Target: an electron affinity of 4.16 eV for CdTe (wurtzite), within 0.03 eV. Variable: thickness of a film with (10-10) faces. Method: PBEsol in GPAW. The available settings are restricted to 4, 7.9, 11.9 and 15.9 Å.

The search starts at 4 Å, which gives 3.59 eV. The first run used the outermost setting and gave a value that is too low. Only settings on one side remain, so the next run uses 7.9 Å. It gives 3.92 eV.

Still short of the target, so the setting is pushed further to 11.9 Å. Result: 4.05 eV. The direction was right, the step too short. A run at 15.9 Å gives 4.16 eV. With this result inside the tolerance of the target, the search is complete.